A crystal with a minimum direct gap of 2.36 eV, to within 0.08 eV, is to be found among 10 crystals that contain antimony. Each candidate is calculated in turn with PBE in GPAW 26.7.0.

For each candidate, the volume per atom had already been calculated. These values are collected in the table below.

```
candidate          volume per atom (Å³)
NaNbSb2O6 (P4mm)                 14.974
Al2GaSb2As (Imm2)                27.844
Rb3Au3Sb2 (R-3m)                 35.172
Al3SbAs2 (Pm)                    25.609
AlGaSbAs (P3m1)                  26.684
K3Sb (P6_3/mmc)                  43.791
Al4SbAsP2 (P-42m)                23.659
Cd4B3SbO10 (Cm)                  12.728
BiSbAs2O10 (P-1)                 14.761
PbSbAsO6 (P312)                  14.210
```

A trend known from earlier results for crystals that contain antimony was used: a larger volume per atom mostly goes with a smaller minimum direct gap.

The search begins with K3Sb, which gives 0.42 eV. The last value lies below the target. Moving to a smaller volume per atom, NaNbSb2O6 (14.974 Å³) is calculated, and 1.30 eV is obtained. A crystal with a smaller volume per atom is required, as the last value is too low. Cd4B3SbO10, whose volume per atom is 12.728 Å³, yields 2.72 eV. A straight line through the last two results puts the target at a volume per atom of about 13.297 Å³. Of the remaining candidates, PbSbAsO6 comes closest (14.210 Å³), and it gives 2.41 eV. The target of 2.36 eV is matched within the tolerance by this crystal, and the search was closed after four runs.